## Tuning the uniaxial stress of SrGe2PbO6 (Fm-3m) by strain along [111] under uniaxial stress

The strain along [111] under uniaxial stress required for SrGe2PbO6 (Fm-3m) to have a uniaxial stress of 2.6 GPa, within a tolerance of 0.5 GPa, is found through a series of PBEsol calculations in VASP. Calculations are available only at the settings -1.5, -0.75, +0.75 and +1.5 %.

Starting at +1.5 %, the calculation returns 5.0 GPa. The value obtained so far is too high. Since more stretching needs more tensile stress, the next run uses +0.75 %, which gives 2.5 GPa. This is within the tolerance, and the search ends after two runs. An interpolation between the runs gives about +0.780 % for a value of precisely 2.6 GPa.